### Elastic constant C33 of crystals that contain copper: search for a set value

Of 9 crystals that contain copper, one with an elastic constant C33 of 131.52 GPa, within 6.00 GPa, is sought. Each candidate is calculated in turn with PET-OMat-S in UPET.

The table lists the volume per atom of each candidate as obtained in earlier calculations.

| candidate | structure | volume per atom (Å³) |
|---|---|---|
| Al2Cu | I4/mmm | 14.50 |
| CdCuAgSiTe4 | I-4 | 30.46 |
| Al3CuPd3Pt | P4mm | 14.34 |
| ScInCu | P6_3/mmc | 18.95 |
| InCu9Sn2 | P-6m2 | 15.52 |
| Ba2CuSe3 | P-6 | 40.49 |
| Co2Cu | CdI2 type | 11.17 |
| Ca2CuS3 | P-6 | 27.55 |
| CuPd2Sn | P3m1 | 16.97 |

Among crystals that contain copper, a larger volume per atom has mostly gone with a lower elastic constant C33 in earlier results. The choice of candidate follows this trend.

First candidate: Co2Cu, with an elastic constant C33 of 318.58 GPa.

Too high, so a crystal with a larger volume per atom is next: Ca2CuS3, with volume per atom 27.55 Å³. It gives 48.75 GPa.

Below the target, so the choice moves to a smaller volume per atom. ScInCu (18.95 Å³) gives 107.82 GPa.

Linear estimate from the last two results: volume per atom about 15.50 Å³. Closest remaining candidate: InCu9Sn2, at 15.52 Å³. Result: 133.69 GPa.

This meets the target of 131.52 GPa, so the search ends with this crystal.